The aim is to find the biaxial strain in the (0001) plane at which the maximum zone-centre phonon frequency without LO shift of BN (wurtzite) reaches 1128.2 cm⁻¹, within 1.0 cm⁻¹. Calculations with PBEsol in Quantum ESPRESSO are used to answer this. Calculations are available only at the settings -0.75, 0, +0.75 and +1.5 %.

A first calculation at 0 % gives a value of 1118.8 cm⁻¹.

This is too low. A single run does not show which way the setting should move, so a second run is made at +0.75 %. It gives 1109.3 cm⁻¹.

A linear estimate from the last two results places the target near −0.74 %. The closest setting that can be used is −0.75 %, and it yields 1128.6 cm⁻¹.

The result falls within the tolerance, which ends the search after three runs.

For reference, the runs described above are given below in the order in which they were made.

```
strain (%)	max. phonon at Γ, no LO shift (cm⁻¹)
0	1118.8
0.75	1109.3
-0.75	1128.6
```